The question considered is which of 9 crystals of two elements reaches a Fermi velocity of 6.0 ×10⁵ m/s, with a tolerance of 0.1 ×10⁵ m/s. The Fermi velocity is computed candidate by candidate, with optB88-vdW in Quantum ESPRESSO 7.5. Before the present calculations, each structure was relaxed with PBE+D3(BJ). For every candidate, the mean atomic mass is available in advance, as shown here.

```
candidate    structure  mean atomic mass (u)
ZrCl              R-3m                  63.3
TiTe2        CdI2 type                 101.0
RhTe2        CdI2 type                 119.4
PdTe2        CdI2 type                 120.5
IrTe2        CdI2 type                 149.1
InSe          P6_3/mmc                  96.9
HfTe2        CdI2 type                 144.6
ZrTe2        CdI2 type                 115.5
InSe       zinc blende                  96.9
```

The search draws on a tendency seen in earlier results for crystals of two elements, where those with a higher mean atomic mass mostly also have a higher Fermi velocity. Calculated first, HfTe2 has a Fermi velocity of 5.0 ×10⁵ m/s. Too low, so the search moves to a higher mean atomic mass. IrTe2, with 149.1 u, gives 5.9 ×10⁵ m/s. With this result the target of 6.0 ×10⁵ m/s is met within the tolerance, and this crystal is therefore the answer.